Which pressure brings TiB2 (P6/mmm) to the wanted Debye temperature?

At which pressure does the Debye temperature of TiB2 (P6/mmm) come to 1257.15 K, within 2.00 K? We run PBEsol calculations in VASP 6.6.1 to find out. We restrict the search to 0, 2.5, 5 and 7.5 GPa, since the setup allows runs at these settings only.

The first result is 1232.87 K, at 0 GPa.

At the outermost setting the first run gives a value that is too low. The remaining candidates all lie on one side, and the next run, with 5 GPa, gives 1257.60 K. That meets the tolerance, and the search for 1257.15 K ends here.